## Controlling the volume per atom of NbW3Se8 (Pmm2) through the biaxial strain in the (010) plane

The question addressed here was at which biaxial strain in the (010) plane the volume per atom of NbW3Se8 (Pmm2) would equal 19.47 Å³ to within 0.04 Å³. It was answered with LDA calculations in SIESTA. The grid of settings comprised -3, -2, -1 and 0 % only.

A first calculation was made at -3 % and gave 18.90 Å³.

Because stretching a crystal usually gives it more volume, and the result up to that point was too low, -1 % was chosen next. It gave 19.49 Å³.

The value was within the tolerance, and the search was complete after two runs.

Interpolation between the runs placed exactly 19.47 Å³ at about -1.07 %.